### Determining the biaxial strain in the (001) plane needed for a given volume per atom of CsCdCl3 (cubic perovskite)

This section shows how the biaxial strain in the (001) plane needed for a volume per atom of 30.036 Å³ in CsCdCl3 (cubic perovskite) can be found by calculation. We accept a deviation of 0.090 Å³ and use PBEsol in VASP 6.6.1. Only the settings 0, +1.5, +3 and +4.5 % are available for the calculations.

A first calculation is made at 0 %. The result is 28.265 Å³. Our result is too low, and we use what is known to decide the next step. As stretching a crystal usually gives it more volume, the appropriate setting is +1.5 %. With it we obtain 28.843 Å³.

Assuming a straight line through the two most recent points, we expect the target at about +4.6 %. The run at +4.5 %, the nearest available setting, gives 30.069 Å³. With this result the target is met within the tolerance. In total the search required three runs.